Task: which of 16 films that contain silicon has a net spin moment per atom of 1.965 μB, within 0.060 μB? We calculate the net spin moment per atom with r2SCAN in the unnamed plane-wave code, one candidate at a time. Structure relaxation was a separate step. It used another method, PBEsol. Earlier calculations give the density of states near the Fermi level of each candidate. The table lists them.

| candidate | crystal structure | film | DOS within 0.2 eV of the Fermi level (states/eV per atom) |
|---|---|---|---|
| Co3Ru3Si3Ge2Pb(100) | – | 14 Å, Pb at the surface | 0.5 |
| ThFe2SiC(100) | Cmcm | 7.7 Å | 0.6 |
| ThCo2Si2(100) | I4/mmm | 8.0 Å | 0.5 |
| MnFePdSi(110) | F-43m | 8.2 Å | 0.6 |
| Co3PdRu3Si3Ge2(100) | – | 14 Å, Pd at the surface | 0.4 |
| FeMoSi2(100) | P2_1 | 9.3 Å | 0.6 |
| Co2Si(100) | Pnma | 7.2 Å | 0.7 |
| ZrTiCoSi2(100) | I-4m2 | 5.6 Å | 0.5 |
| NbMnSi2(001) | P2_1 | 14.3 Å | 0.5 |
| Al2Co3Si(001) | – | 12 Å, Si at the surface | 0.6 |
| Mn2CrFePd2Si2(110) | – | 8 Å, Cr at the surface | 0.5 |
| Fe2Si(001) | I4/mmm | 8.8 Å | 0.8 |
| CoRuSiGe(100) | P2_1 | 13.9 Å | 0.4 |
| Co5Si3Ge2(101) | P4/mmm | 10.8 Å | 0.4 |
| Th5Mn4Pd6Si10(100) | – | 10 Å, Mn at the surface | 0.5 |
| Fe6SiSn(0001) | – | 8 Å, Si at the surface | 0.9 |

Among films that contain silicon, the net spin moment per atom is mostly larger where the density of states near the Fermi level is higher. This is known from earlier results. We choose candidates with it in mind.

Candidate 1 is CoRuSiGe(100). We get a net spin moment per atom of 0.173 μB.

The result is too low, so we go to a higher density of states near the Fermi level. The next candidate is Fe2Si(001) (density of states near the Fermi level 0.8 states/eV per atom). We get 1.408 μB.

This is too low. So we pick a crystal with a higher density of states near the Fermi level: Fe6SiSn(0001), with 0.9 states/eV per atom. It gives 1.952 μB.

The search ends here, after three runs. This is the crystal we looked for.